Among 8 crystals of space group Im-3m, we search for one with a density of states near the Fermi level of 1.27 states/eV per atom within 0.01 states/eV per atom, calculating each candidate separately with LDA in VASP. The crystal structures used here had previously been relaxed with PBEsol.

The mean atomic mass of each candidate is already known and listed below.

```
candidate  mean atomic mass (u)
Ti3AlCu4                  53.10
Ti3AlNi4                  50.67
Fe4Co3Pt                  74.41
Fe4Co3Ni                  57.36
Fe4Co3Pd                  63.32
Ti3AlRh4                  72.78
Ti3AlCo4                  50.79
MnFe4Co3                  56.89
```

For crystals of space group Im-3m, a higher mean atomic mass mostly goes with a higher density of states near the Fermi level, as earlier results show. We use this to choose.

We begin with MnFe4Co3 and obtain 1.03 states/eV per atom. As the value falls short of the target, the next candidate should have a higher mean atomic mass. This is Fe4Co3Pt, at 74.41 u, which gives 1.27 states/eV per atom. Since this crystal meets the target, the search is complete after two runs.